We look for the pressure that brings the minimum optical phonon frequency of Te2C (Pa-3) to 26.86 cm⁻¹, allowing a deviation of 0.80 cm⁻¹. Each run uses rVV10 in VASP. The available settings are 0, 1.5, 3 and 6 GPa, and no other values can be run.

The search begins with a run at 6 GPa, which gives 29.36 cm⁻¹.

Next comes 3 GPa, which gives 25.25 cm⁻¹. It is chosen because the first run, made at the extreme setting, gave a value that was too high, so only settings on the opposite side are left to try.

No setting meets the target. The target of 26.86 cm⁻¹ falls between the results for 3 GPa and 6 GPa, two neighbouring settings, yet both miss it by more than the tolerance. The nearest result comes from 3 GPa, at 25.25 cm⁻¹, and a straight line between the two gives roughly 4.2 GPa.